The question is which of 8 crystals of four elements has an effective hole mass within 0.05 mₑ of 1.54 mₑ. PBE calculations in the unnamed code are done for one candidate at a time. Values of the band gap from earlier calculations are available for the candidates and are summarised below.

| candidate | band gap (eV) |
|---|---|
| ScAlB2N4 (P-42m) | 2.2 |
| Al2Ga4As3P3 (Cm) | 1.1 |
| YAl3In2N6 (P3m1) | 1.2 |
| Ge3PbTeSe3 (Cm) | 0.3 |
| YSc2Al3N6 (Cm) | 1.0 |
| MgBe3Te2S2 (R3m) | 1.8 |
| Sr4NbAlO8 (C2/m) | 2.4 |
| Ba3HfTi2O9 (P4mm) | 1.8 |

Earlier results for crystals of four elements show that those with a larger band gap mostly have a larger effective hole mass. This was used to guide the choice. Starting with MgBe3Te2S2, the calculated effective hole mass is 0.39 mₑ. The result is too low, so a crystal with a larger band gap is chosen next: Sr4NbAlO8, with 2.4 eV. It gives 3.05 mₑ. A straight line through the last two results puts the target at a band gap of about 2.1 eV. Of the candidates left, ScAlB2N4 comes nearest, with 2.2 eV, and it gives 1.56 mₑ. Since the result agrees with 1.54 mₑ, this crystal is the one that was looked for.